The aim is to determine the share of Si replaced by Ge at which the mean nearest-neighbour distance of Si5SnN8 (Pm) reaches 1.84 Å to within 0.01 Å. The question is addressed through calculations with HSEsol+SOC in the unnamed plane-wave code. Runs were possible at 0, 40, 60, 80 and 100 % only, and the discussion below is confined to these settings.

Beginning at 60 %, the first run returns 1.78 Å. Because the value is too low and one run does not show which way to move, a second setting, 100 %, is tried. The result there is 1.83 Å. With this result, the target of 1.84 Å is met within the tolerance, and the search concludes after two runs.